Picking one of the crystals of space group R3m by its mean nearest-neighbour distance

We want to find, among 9 crystals of space group R3m, one whose mean nearest-neighbour distance is 2.41 Å to within 0.02 Å. Each candidate is calculated in turn with PBEsol in VASP 6.6.1.

Each candidate's mean atomic mass is known in advance, as shown in the following table.

| candidate | mean atomic mass (u) |
|---|---|
| Na2Ta3MnO8 | 55.13 |
| Ge11Pb3 | 101.47 |
| Ga5Sb2As3 | 81.69 |
| Mo2Si5C7 | 29.74 |
| B7P3N4 | 16.04 |
| InB4As5 | 53.27 |
| Al3InP4 | 39.96 |
| BaNb3O6 | 51.20 |
| AlB3SbAs3 | 50.74 |

Earlier results for crystals of space group R3m show that those with a higher mean atomic mass mostly have a larger mean nearest-neighbour distance, and this guides which candidate to try next.

A first calculation for Ge11Pb3 gives a mean nearest-neighbour distance of 2.53 Å.

Because the result is too high, we choose Ga5Sb2As3 next, whose mean atomic mass of 81.69 u is lower. Its value is 2.50 Å.

A linear estimate based on the last two results points to a mean atomic mass of about 22.35 u. Among the candidates still open, B7P3N4 (16.04 u) is nearest, giving 1.65 Å.

Because the result is too low, we choose Na2Ta3MnO8 next, whose mean atomic mass of 55.13 u is higher. Its value is 2.05 Å.

The search ends here without a match. Going by the results so far and the rule that guided the search, the crystal we are after should have a mean atomic mass between 55.13 u and 81.69 u, but none of the candidates we have not yet tried falls in that range. The closest result came from Ga5Sb2As3, at 2.50 Å.